**Determination of the biaxial strain in the (0001) plane that sets the volume per atom of ZrTiS4 (P-3m1)**

Calculations with PBE+D3(BJ) in VASP determine which biaxial strain in the (0001) plane brings the volume per atom of ZrTiS4 (P-3m1) to 20.59 Å³, within 0.05 Å³. The available settings are restricted to 0, +1, +2 and +3 %.

Starting point: 0 %, with a result of 19.94 Å³. So far the result is too low. It is known that stretching a crystal usually gives it more volume. The next setting is therefore +2 %, and it yields 20.59 Å³. The result matches 20.59 Å³ within the tolerance. The search ends here.